Question: which of 10 crystals of space group R3 has a band gap of 3.93 eV, within 0.10 eV? We calculate the band gap with mBJ in VASP, one candidate at a time. The geometries come from an earlier relaxation with PBE, not from the method used for the values.

The mean atomic mass is known for all candidates. Here it is:

<table>
<tr><th>candidate</th><th>mean atomic mass (u)</th></tr>
<tr><td>GaIn2BiO6</td><td>60.43</td></tr>
<tr><td>LiTa2HO6</td><td>46.58</td></tr>
<tr><td>GaIn2BiSe6</td><td>98.22</td></tr>
<tr><td>AlGa2InO6</td><td>37.72</td></tr>
<tr><td>GaIn2BiS6</td><td>70.07</td></tr>
<tr><td>MgCdSn2O6</td><td>47.01</td></tr>
<tr><td>HfTiCd2O6</td><td>54.72</td></tr>
<tr><td>ScGa2InO6</td><td>39.52</td></tr>
<tr><td>NaLiTaNbO6</td><td>39.98</td></tr>
<tr><td>ScAl2BiO6</td><td>40.39</td></tr>
</table>

For crystals of space group R3, earlier results point one way: a higher mean atomic mass mostly comes with a smaller band gap. The choice of candidate follows this.

1. First candidate: AlGa2InO6. Its band gap comes out at 4.28 eV.
2. Since that is too high, we pick a crystal with a higher mean atomic mass, namely ScAl2BiO6 at 40.39 u. It gives 3.95 eV.

This is the crystal that was sought, with a value matching 3.93 eV.